Problem: find the thickness of a hydrogen-capped film with (110) faces for which the ionisation energy of SiSn (zinc blende) is 4.678 eV, within 0.010 eV. Method: calculations with PBEsol, carried out in Quantum ESPRESSO. The available settings are 6.4, 8.5, 10.6 and 12.7 Å, and no other values can be run.

We start at 12.7 Å. The result is 4.455 eV. Next comes 10.6 Å, which gives 4.494 eV. It is chosen because the first run, made at the extreme setting, gave a value that was too low, so only settings on the opposite side are left to try. The last step went the right way but not far enough, so the next run is at 8.5 Å, further on. It gives 4.556 eV. We are moving the right way but have not arrived yet, so we continue to 6.4 Å. The result is 4.679 eV. No more runs are needed, since this result is within the tolerance of the target.

For reference, all runs from this solution are collected here in the order they were carried out.

```
thickness (Å)  ionisation energy (eV)
12.7                            4.455
10.6                            4.494
8.5                             4.556
6.4                             4.679
```